For SrCaRu2O6 (I-42m), the goal is an in-plane stress of 3.865 GPa, with a tolerance of 0.400 GPa. The setting to vary is the biaxial strain in the (001) plane, and each run is a MACE-MPA-0 calculation in MACE. The available runs cover -2.4, -1.2, +1.2 and +2.4 % and nothing in between.

Starting from -1.2 %, the calculation gives -2.067 GPa.

The value so far is too low. Since more stretching needs more tensile stress, the next setting to try is +1.2 %, which gives 1.880 GPa.

Treating the change between the last two runs as linear, we expect the target near +2.4 %. The run at +2.4 %, the nearest available, gives 3.719 GPa.

With the target reached within the tolerance, no further runs are needed. In total the search took three runs.